# Choosing share of S replaced by Se to set the mean nearest-neighbour distance of SnS2 (single layer)

Question: what share of S replaced by Se gives SnS2 (single layer) a mean nearest-neighbour distance of 2.5710 Å, within 0.0070 Å? The runs below use PBEsol as implemented in Quantum ESPRESSO. Runs are available at 0, 37.5, 50, 75 and 100 % and at no other settings.

I start at 100 % and obtain 2.7080 Å. My first run used the setting at one end of the range, and its result came out too high. That leaves only settings on one side, so I ran 50 % next, which gives 2.6178 Å.

A straight line through the last two runs reaches the target at about 24 %. The nearest available setting is 37.5 %, which gives 2.6052 Å. From a straight line through the last two points, the target lies at roughly 4 %. I use 0 % and get 2.5690 Å. The value is close enough to 2.5710 Å, so I end the search after four runs.